At which biaxial strain in the (001) plane does the density of TiB (Pnma) reach 4.552 g/cm³? A deviation of 0.010 g/cm³ is allowed. The runs use PET-MAD-S 1.6 in UPET. The settings at which a calculation may be performed are restricted to -2, -1, 0, +1 and +2 %.

The first result is 4.579 g/cm³. It comes from the run at 0 %. So far the result was too high. It is known that stretching a crystal usually lowers its density. That pointed to +1 % as the next setting. The run gave 4.506 g/cm³. No setting meets the target of 4.552 g/cm³. The target lies between the results for 0 % and +1 %. These two settings are neighbours. Neither result is within the tolerance. The closest is 0 %, at 4.579 g/cm³. A straight line between the two results reaches 4.552 g/cm³ at about +0.4 %.